The question here is at which biaxial strain in the (001) plane the band gap of LaInO3 (Pnma) comes within 0.01 eV of 3.36 eV. I answered it with r2SCAN calculations in VASP. Before the calculations, the crystal structures had been relaxed with PBE. Only the settings -1, 0, +1 and +2 % are open to calculation here.

At 0 %, the first run gives 3.28 eV.

Too low, but from one run alone I could not tell which way to move. A second run at +2 % gives 3.11 eV.

The linear estimate from the last two runs is about −0.9 %. I used −1 %, the nearest setting available, and it gives 3.36 eV.

I accepted this value, since it lies within the tolerance, and made no further runs.